# Search over the biaxial strain in the (0001) plane for a target volume per atom of MgGeN2 (R3m)

For MgGeN2 (R3m), the biaxial strain in the (0001) plane giving a volume per atom of 11.93 Å³ (within 0.02 Å³) is determined by a series of r2SCAN runs in VASP. Calculations are available for -0.75, 0, +0.75 and +1.5 % only.

Starting at +1.5 %, a value of 12.22 Å³ is obtained.

It is known that stretching a crystal usually gives it more volume. As the current value is too high, 0 % is run next and gives 11.93 Å³.

This result lies within the tolerance, so no further runs are made.